To find a crystal with a mean nearest-neighbour distance of 2.3387 Å (tolerance 0.0400 Å) among 11 crystals that contain silicon, we calculated candidates individually with MACE-MPA-0 in MACE 0.3.16.

Already known for all candidates, the mean atomic mass is shown below.

| candidate | structure | mean atomic mass (u) |
|---|---|---|
| Hf2TiNiSi4 | Pm | 71.98 |
| Co6Ni2SiGe3 | Pm | 59.75 |
| SnSiO4 | P6_3mc | 35.13 |
| Si5Ge2Sn3 | Cm | 64.18 |
| PtWMoSi3 | Amm2 | 93.19 |
| CoRu2Si6 | Immm | 47.73 |
| Zn2CuAuSi2 | F222 | 74.57 |
| W5Si7Ge3 | Fmm2 | 88.91 |
| Mg4SiSnO8 | F-43m | 26.57 |
| TiSi3O8 | P-4m2 | 21.68 |
| CoMoSi2 | P4/mmm | 52.76 |

Among crystals that contain silicon, a higher mean atomic mass has mostly gone with a larger mean nearest-neighbour distance in earlier results. The search was guided by this relation. We began with Hf2TiNiSi4, whose mean nearest-neighbour distance comes out as 2.4660 Å. With the value above the target, we turned to Si5Ge2Sn3, whose mean atomic mass is lower at 64.18 u, giving 2.4746 Å. Moving away from the target, the result of Si5Ge2Sn3 shows that the mean atomic mass is not the only relevant factor. We continued with further candidates. Being too high, the value calls for a lower mean atomic mass. For CoMoSi2, with 52.76 u, the result is 2.4730 Å. Next, CoRu2Si6 was chosen for its lower mean atomic mass of 47.73 u, since the previous value was too high. It yields 2.3378 Å. Since its value matches the target of 2.3387 Å within the tolerance, this crystal is the one that was looked for.